The task is to locate the strain along [001] under uniaxial stress for which the volume per atom of AlB7N8 (Cmm2) equals 9.088 Å³, with a tolerance of 0.009 Å³. All runs use PET-OMat-S+D3(BJ) in UPET. Runs can be carried out at -3, -2, -1 and 0 %, and at no other settings.

The first run, at 0 %, gives 9.266 Å³. It is known that stretching a crystal usually gives it more volume. With the current value too high, the search therefore continues at -1 %, where the result is 9.210 Å³. A straight line through the last two runs reaches the target at about -3.2 %. The nearest available setting is -3 %, which gives 9.084 Å³. This lies within the tolerance, and the search ends.